The task here is to find the strain along [010] under uniaxial stress at which NbW3Se4S4 (Pm) has a volume per atom of 18.717 Å³, allowing 0.020 Å³ either way. The calculations use PBE+D3(BJ) in VASP. I can only run the calculation at the following settings: -1.5, -0.75, 0, +0.75 and +1.5 %.

A run at 0 % comes first, and it yields 18.897 Å³. My result is too high at this point. Since stretching a crystal usually gives it more volume, the next setting should be -0.75 %. It gives 18.802 Å³. A straight line through the last two runs reaches the target at about -1.42 %. The nearest setting available is -1.5 %, which gives 18.708 Å³. This is within the tolerance, so the search ends here.